Among 9 films that contain titanium, one with an ionisation energy of 3.60 eV within 0.10 eV is searched for. Each candidate is calculated in turn with PBEsol using VASP 6.6.1.

Values of mean nearest-neighbour distance already calculated for the candidates are collected in the following table.

\begin{tabular}{lrrr}
\hline
candidate & crystal structure & film & mean nearest-neighbour distance (Å) \\
\hline
Li2TiO3(010) & C2/c & 12.8 Å & 1.9315 \\
TiNiSi(110) & half-Heusler & 3.9 Å & 2.2614 \\
BaSrHfTiO6(100) & I-4 & 5.7 Å & 2.0148 \\
Hf3TiO8(001) & Immm & 10.1 Å & 1.9705 \\
Ti2Rh2AsP(110) & – & 8 Å, P at the surface & 2.4206 \\
TiRuTe(110) & half-Heusler & 4.3 Å & 2.3740 \\
KTiSe2(11-20) & R3m & 3.7 Å & 2.7020 \\
TiAg4S4(100) & I-42m & 11.8 Å & 2.3571 \\
HfTiO4(010) & Pc & 4.7 Å & 1.8541 \\
\hline
\end{tabular}

Earlier results for films that contain titanium show that those with a larger mean nearest-neighbour distance mostly have a lower ionisation energy. This is used to guide the choice of candidates.

For TiNiSi(110), the first candidate, the ionisation energy comes out as 4.16 eV.

This is too high, so a crystal with a larger mean nearest-neighbour distance is taken next: TiRuTe(110), with 2.3740 Å. It gives 3.99 eV.

A straight line through the last two points meets the target at a mean nearest-neighbour distance of about 2.6323 Å. The nearest remaining crystal is KTiSe2(11-20) (2.7020 Å), which gives 3.53 eV.

This crystal is therefore the one that was sought, and the search ends.